Target: a minimum direct gap of 5.542 eV for MgO (wurtzite), within 0.006 eV. The setting varied is biaxial strain in the (11-20) plane, and each run is carried out with G0W0@PBE in VASP. All structures were first relaxed with PBEsol and then used unchanged in the calculations. Only the settings 0, +1, +2 and +3 % are available for runs in this workflow.

A first calculation at 0 % returns 5.673 eV. The first run used a setting at the end of the available range, and its result was too high. Only settings on one side therefore remain, and the next to try is +1 %, which gives 5.645 eV. Still short of the target, although the direction was correct. A run further on, at +3 %, returns 5.543 eV. This meets the target of 5.542 eV within the tolerance, which concludes the search.